Finding the share of Si replaced by Ge that gives a target lattice parameter a for Si (diamond)

Question: at what share of Si replaced by Ge does the lattice parameter a of Si (diamond) reach 5.77 Å, within 0.01 Å? I answered this with PBE calculations in GPAW. Only 0, 12.5, 50, 87.5 and 100 % can be run, and nothing in between.

First run, at 12.5 %: 5.51 Å.

The value is below target. To find the direction, a second run at 87.5 % gives 5.73 Å.

Right direction, too short. Going further, to 100 %, gives 5.77 Å.

The target was 5.77 Å, and this result is within the tolerance, which ends the search.